### Screening crystals that contain carbon for a target formation energy

The search looked for a formation energy of -1.4452 eV/atom, within 0.0600 eV/atom, among 12 crystals that contain carbon. Each candidate was calculated in turn in CP2K 2026.2 at the PBE level. The following table lists the volume per atom of every candidate, as obtained in earlier calculations.

```
candidate           volume per atom (Å³)
WSiC2 (P-4m2)                       11.9
TaMo3C4 (Pm-3m)                     10.7
Re6GePbC2 (P4/mmm)                  14.1
HfTiC2 (P4/mmm)                     11.3
SiSnC2 (I-42d)                      13.2
Si3Pb5C2 (Cm)                       24.4
Ge3C (R3m)                          18.0
YNiC2 (Amm2)                        12.3
MoSiC2 (R3m)                        11.8
Si3Ge3SnC (Pmm2)                    20.0
Ti5C2N3 (C2/m)                       9.8
Ta5WC2N4 (Cm)                       11.5
```

The search was guided by a trend seen earlier for crystals that contain carbon: where the volume per atom was larger, the formation energy was mostly higher as well. First, SiSnC2 was taken, giving a formation energy of 0.3433 eV/atom. Since the value exceeded the target, the next candidate was Ti5C2N3, with a smaller volume per atom of 9.8 Å³. Its result was -1.4826 eV/atom. This was the crystal sought, and the search ended after two runs.